Screening crystals of four elements by their shear modulus

The target is a shear modulus of 20.5 GPa, with a tolerance of 5.0 GPa. There are 16 crystals of four elements to choose from. We calculate them one at a time, with PET-OMat-S in UPET.

Before we start, let us look at what is known. Earlier calculations provide the volume per atom of each candidate. The table lists them.

| candidate | volume per atom (Å³) |
|---|---|
| KGdIr2Se6 (P4/mmm) | 23.833 |
| NiCuRh4S8 (F-43m) | 16.762 |
| CaMgHN (C2) | 13.368 |
| ZrHfTi3N5 (Imm2) | 10.613 |
| TiSnPbC (P3m1) | 21.452 |
| V2SnPbH2 (Pmm2) | 13.583 |
| La2TaNbN4 (P-6m2) | 13.565 |
| K4CrCuS4 (I222) | 26.407 |
| Li3TiAl2O6 (C2/m) | 8.778 |
| MgCu2GeTe4 (I-4) | 29.209 |
| MgTi4NiO8 (F-43m) | 11.157 |
| HfVCN (P4/mmm) | 10.776 |
| Nb4V2C3N3 (C2/m) | 10.565 |
| TiTaW2Si4 (Pmm2) | 15.265 |
| CdCoC2O6 (R-3) | 10.803 |
| Sr2MnOsO6 (P4/mmm) | 12.741 |

Here is a useful pattern from earlier results. Among crystals of four elements, the shear modulus is mostly lower when the volume per atom is larger. This guides the search.

The first candidate is Sr2MnOsO6. Its shear modulus comes out as 56.0 GPa. The target is lower than this. We move to a crystal with a larger volume per atom. That is NiCuRh4S8, at 16.762 Å³. The result is 29.3 GPa. This result is too high. So we pick a crystal with a larger volume per atom. We choose TiSnPbC, whose volume per atom is 21.452 Å³. It gives 28.5 GPa. The result is above what we want. We turn to KGdIr2Se6, which has a larger volume per atom of 23.833 Å³. Its calculation gives 18.3 GPa. This crystal is the one we wanted. The search ends after four runs.